Which of 10 crystals of space group P3m1 that contain sulfur attains a longitudinal speed of sound of 3.17 km/s, within a tolerance of 0.06 km/s? Candidates are calculated in turn, at the MACE-MPA-0 level in MACE. The table below lists the mean nearest-neighbour distance of each candidate, taken from calculations carried out previously.

```
candidate   mean nearest-neighbour distance (Å)
Zn6TeSe2S3                                2.411
ZnHgS2                                    2.415
Be3HgSeS3                                 2.191
Zn2Cd2TeS3                                2.471
Cd6TeSe2S3                                2.630
NaCu4SO3                                  2.026
Hg6TeSe2S3                                2.654
In2CS                                     2.279
Mg3Cd3SeS5                                2.522
Zn5HgSe3S3                                2.428
```

Which candidate to try is decided with reference to crystals of space group P3m1 that contain sulfur, for which earlier work shows that a larger mean nearest-neighbour distance is mostly accompanied by a lower longitudinal speed of sound.

Starting with Zn6TeSe2S3, one obtains a longitudinal speed of sound of 4.39 km/s.

Being too high, the result points towards a larger mean nearest-neighbour distance. The choice falls on Hg6TeSe2S3 (2.654 Å), which gives 2.85 km/s.

On a linear estimate from the last two results, the target corresponds to a mean nearest-neighbour distance of roughly 2.604 Å. The closest remaining candidate is Cd6TeSe2S3, at 2.630 Å, which yields 3.48 km/s.

The results so far, read alongside the rule that has steered the search, suggest that the desired crystal should have a mean nearest-neighbour distance between 2.630 Å and 2.654 Å. No untried candidate lies in this interval, so the search ends here after three runs, the closest result having been 3.48 km/s, for Cd6TeSe2S3.